This search finds the pressure for which the density of states near the Fermi level of ScRu (CsCl type) equals 0.818 states/eV per atom within 0.007 states/eV per atom. Calculations: WC, Elk 10.4.9. The relaxed structures come from PBEsol. We can only run the calculations at 0, 4, 8, 12 and 16 GPa.

The first run, at 0 GPa, gives 0.890 states/eV per atom. After a first run at the end of the range that came out too high, only one direction is left. 4 GPa gives 0.853 states/eV per atom. From the last two runs, a straight line hits the target at roughly 7.8 GPa. At 8 GPa, the closest setting, the result is 0.818 states/eV per atom. This is within the tolerance, so the search ends.